The aim is a density of 7.51 g/cm³ (tolerance 0.02 g/cm³) for Zr3HfO8 (I-42m), to be reached by adjusting the pressure. All runs are carried out with SevenNet 0.13.0 at the SevenNet-l3i5+D3(BJ) level. No settings other than 0, 3, 6 and 12 GPa are available for runs.

The first run, at 0 GPa, gives 7.05 g/cm³. Because pressure raises the density, a value that is too low indicates on which side the search should continue. Accordingly, 6 GPa is tried next, and 7.29 g/cm³ is obtained.

The last two runs, joined by a straight line, put the target at roughly 11.5 GPa. The run is made at 12 GPa, the nearest available setting, and gives 7.50 g/cm³. The target of 7.51 g/cm³ is thus reached within the tolerance, and the search ends here.